### Search over strain along [0001] under uniaxial stress for a prescribed volume per atom of NaAuTe (P6_3/mmc)

The question is at which strain along [0001] under uniaxial stress the volume per atom of NaAuTe (P6_3/mmc) equals 28.267 Å³, to within 0.020 Å³. It is answered by MACE-MPA-0 calculations carried out in MACE 0.3.16. Runs are available only at the following settings: -1, -0.5, 0, +0.5 and +1 %.

At 0 %, the calculated value is 28.031 Å³. As stretching a crystal usually gives it more volume, a value that is too low indicates on which side to continue. The next run uses +0.5 % and yields 28.152 Å³. From a linear estimate the target lies at about +0.98 %. At +1 %, the nearest available setting, the value is 28.274 Å³. This value lies within the tolerance around the target of 28.267 Å³, so the search stops here.